You wanted to know what strain along [110] under uniaxial stress brings the volume per atom of Rb2ScAgCl6 (P4/mmm) to 27.35 Å³, give or take 0.02 Å³. I ran PBEsol calculations in VASP to find out. We can run at 0, +1, +2 and +3 %, but not at anything in between or beyond those.

Starting at 0 %, I obtained 27.18 Å³. Because stretching a crystal usually gives it more volume, a value that is too low tells you which side of the range to search. I therefore went to +1 % and got 27.34 Å³. That falls within the tolerance, so no further runs were needed.